**Picking a crystal from the crystals that contain cadmium by its minimum direct gap**

Using HSE06 in VASP 6.6.1, I compute the minimum direct gap of one candidate after another among 10 crystals that contain cadmium until one is at 3.192 eV to within 0.080 eV. All geometries come from an earlier relaxation with r2SCAN.

I list the known mean atomic mass of every candidate here:

```
candidate	structure	mean atomic mass (u)
GaInCdS4	P222	60.74
Zn2CdTe3	P3m1	104.33
MgCdSnO3	Pmm2	50.57
HgCdTe2	Pmc2_1	142.05
LaScCdO4	I4mm	51.47
MgCd3Te2Se2	P3m1	96.83
V2Cd2O7	C2/m	39.88
Cd3Te2Se	Imm2	111.90
Mg2Zn2CdTe5	Imm2	92.98
CdSiP2	P-4m2	50.61
```

Earlier results for crystals that contain cadmium show that those with a higher mean atomic mass mostly have a smaller minimum direct gap. I use this to choose the next candidate.

Candidate 1 is Mg2Zn2CdTe5. Result: 2.233 eV.

The result is below the target, so I picked GaInCdS4, with a lower mean atomic mass of 60.74 u. Result: 2.604 eV.

That falls short, so I went to a lower mean atomic mass with V2Cd2O7 (39.88 u): 4.189 eV.

A straight line through the last two results puts the target at a mean atomic mass of about 53.00 u. Among those left, LaScCdO4 comes nearest (51.47 u), and it gives 3.215 eV.

That matches 3.192 eV within tolerance, so I have my crystal.